Debye temperature across crystals of space group R3m

Goal: find, among 13 crystals of space group R3m, a crystal whose Debye temperature is 225.14 K within 10.00 K. Calculations use PET-OMAD-S in UPET, one candidate at a time.

Below, each candidate with its mean atomic mass, which is known beforehand.

\begin{tabular}{lr}
\hline
candidate & mean atomic mass (u) \\
\hline
Al2In3As4N & 71.21 \\
Cd2SnPb2Se5 & 115.28 \\
BaSrPI & 95.71 \\
Mg3BeSeS3 & 32.13 \\
ZnHgTeSe & 118.14 \\
AlCdPS & 50.61 \\
Cd2Pb3Te2S3 & 119.78 \\
ZnSiBiAs & 94.34 \\
K4CdAsP & 53.53 \\
Si9Sn & 37.15 \\
Zn2TeSe & 84.33 \\
Li3NbTeS3 & 42.19 \\
SiSn2C5 & 40.70 \\
\hline
\end{tabular}

Previous data on crystals of space group R3m link a higher mean atomic mass to a lower Debye temperature in most cases, and that steers which candidate comes next.

For Mg3BeSeS3, the first candidate, the calculated Debye temperature is 319.82 K. With the value too high, Al2In3As4N comes next for its higher mean atomic mass of 71.21 u, and it gives 280.18 K. Above target, so the next pick is ZnSiBiAs, whose mean atomic mass, 94.34 u, is higher. Result: 218.19 K. Found it. This crystal meets the tolerance after three runs.